**Adjusting the share of S replaced by Se to set the density of HgS (zinc blende)**

Calculations at the RPBE+D3 level in VASP were used to locate the share of S replaced by Se at which HgS (zinc blende) attains a density of 7.55 g/cm³, to within 0.02 g/cm³. Runs can be carried out only at 0, 25, 50, 75 and 100 %, with no intermediate settings.

A first calculation at 25 % gives a value of 7.45 g/cm³. This is too low, and since a single run does not show which direction to take, a second run was made at 0 %, giving 7.34 g/cm³.

The linear estimate based on the last two runs is about 48 %, and the closest setting that can be used, 50 %, gives 7.54 g/cm³. This value is within the tolerance, so the search ends after three runs.